We search for the biaxial strain in the (11-20) plane that brings the mean nearest-neighbour distance of CoRh (WC type) to 2.5867 Å within 0.0020 Å, using PBEsol in the unnamed plane-wave code. The available runs cover 0, +0.5, +1 and +1.5 % and no settings in between.

A first calculation at 0 % returns 2.5638 Å.
The current result is too low, and stretching a crystal usually moves its atoms apart. The search therefore tries +0.5 % next and obtains 2.5726 Å.
From the last two runs, a linear estimate gives about +1.30 %. The closest setting is +1.5 %, and it gives 2.5901 Å.
The results at +0.5 % and +1.5 % fall on either side of the target, so we run +1 % in between and obtain 2.5813 Å.
The search ends without a match. Settings +1 % and +1.5 % are neighbours and bracket the target of 2.5867 Å, yet both results fall outside the tolerance. Setting +1.5 % comes closest with 2.5901 Å. Linear interpolation between the two places the target at about +1.31 %.